Worked example: finding the biaxial strain in its plane at which CdBr2 (single layer) reaches a chosen maximum zone-centre phonon frequency without LO shift

Let us find the biaxial strain in its plane at which CdBr2 (single layer) reaches a maximum zone-centre phonon frequency without LO shift of 166.84 cm⁻¹, to within 0.60 cm⁻¹. We try settings one at a time, calculating each with Quantum ESPRESSO at the PBE level. For this exercise, a calculation can be done at -0.75, 0, +0.75 and +1.5 %, but not in between or beyond these values.

At +1.5 %, the first calculation gives 162.52 cm⁻¹. We began at one end of the range and got a value below the target. The search can only continue in one direction now. Trying +0.75 % gives 165.20 cm⁻¹. Using a linear estimate through the last two points gives about +0.29 %. The nearest setting is 0 %, and there the value is 167.95 cm⁻¹. The target of 166.84 cm⁻¹ lies between the results for 0 % and +0.75 %, which are neighbours among the available settings, but neither result is within the tolerance. The closest is 0 %, with 167.95 cm⁻¹. A straight line between the two results would reach the target at about +0.30 %.

All of the runs so far are collected in the following table, listed in the order they were made.

```
strain (%)  max. phonon at Γ, no LO shift (cm⁻¹)
1.5                                       162.52
0.75                                      165.20
0                                         167.95
```